Goal: a Debye temperature of 393 K, within 5 K, among 15 crystals that contain cobalt. Candidates are run singly with SevenNet-0 in SevenNet 0.13.0. The volume per atom of each candidate is known from earlier calculations and is listed below.

| candidate | structure | volume per atom (Å³) |
|---|---|---|
| Co4NiGe | P-6m2 | 11.3 |
| CoPtSi | half-Heusler | 14.1 |
| FeCo4 | C2/m | 11.1 |
| CoNiRu2 | P-6m2 | 12.5 |
| Co3Sn2Te2 | R-3m | 18.7 |
| FeCo2Ni | P3m1 | 10.3 |
| InCoCu | P3m1 | 14.9 |
| MnFeCo3Ni3 | P-4m2 | 11.0 |
| Ba2CoReO6 | Fm-3m | 13.8 |
| CoSb3 | Im-3 | 23.8 |
| MnZnCo2F8 | Pm | 12.6 |
| TiCo2MoSi2 | Pmn2_1 | 12.8 |
| Ti2GaFeCo2 | Cmcm | 13.0 |
| Al6CoNiRu4 | Cmmm | 13.1 |
| Nb3Co | Pm-3n | 16.4 |

The choice is guided by earlier results for crystals that contain cobalt: where the volume per atom is larger, the Debye temperature is mostly lower.

The first candidate is TiCo2MoSi2, with a Debye temperature of 401 K.

The result is above target. Next is Al6CoNiRu4, with a larger volume per atom of 13.1 Å³, giving 388 K.

That meets the target within the tolerance. This crystal is the one sought, and the search ends here.